# Screening crystals that contain sulfur for a target static permittivity

This search covers 10 crystals that contain sulfur. We seek a static permittivity of 9.4 within 0.4. Each candidate is calculated in turn with PBEsol in Quantum ESPRESSO.

The minimum direct gap of the candidates, from earlier calculations, is listed below.

```json
[
  {"candidate": "BeS", "structure": "zinc blende", "minimum direct gap (eV)": 5.54},
  {"candidate": "Zn2CdS3", "structure": "P3m1", "minimum direct gap (eV)": 1.39},
  {"candidate": "Li2VCuS4", "structure": "P-42m", "minimum direct gap (eV)": 1.55},
  {"candidate": "ZnIn2S4", "structure": "I-4", "minimum direct gap (eV)": 1.51},
  {"candidate": "BaS", "structure": "P6_3/mmc", "minimum direct gap (eV)": 2.48},
  {"candidate": "SrC2S2N2", "structure": "C2/c", "minimum direct gap (eV)": 3.73},
  {"candidate": "NaBiS2", "structure": "R-3m", "minimum direct gap (eV)": 1.55},
  {"candidate": "Na3NbS4", "structure": "P-43m", "minimum direct gap (eV)": 3.03},
  {"candidate": "Ba3SeS2", "structure": "P-3m1", "minimum direct gap (eV)": 2.05},
  {"candidate": "ZnPbS2", "structure": "P-4m2", "minimum direct gap (eV)": 1.50}
]
```

In earlier results for crystals that contain sulfur, a lower static permittivity mostly comes with a larger minimum direct gap. Candidates are chosen with this in mind.

We start with Li2VCuS4. It gives 5.2.

Since this is too low, a crystal with a smaller minimum direct gap is taken next: Zn2CdS3, with a minimum direct gap of 1.39 eV, which gives 9.5.

This is the crystal sought. In total, two runs were made.